## WMoS4 (single layer): finding the biaxial strain in its plane that gives the wanted mean nearest-neighbour distance

Here we look for a biaxial strain in its plane that brings the mean nearest-neighbour distance of WMoS4 (single layer) to 2.4274 Å. The tolerance is 0.0020 Å. The runs use PET-MAD-S 1.6+D3(BJ) in UPET. Only a fixed set of settings can be run: 0, +1.5, +3 and +6 %.

We start at 0 %. The result is 2.4036 Å. The last value was too low. Since stretching a crystal usually moves its atoms apart, the right move is toward +1.5 %. The result there is 2.4163 Å. The linear estimate from the last two runs is about +2.8 %. The nearest setting is +3 %. There we get 2.4280 Å. Good, that is within the tolerance. No more runs are needed.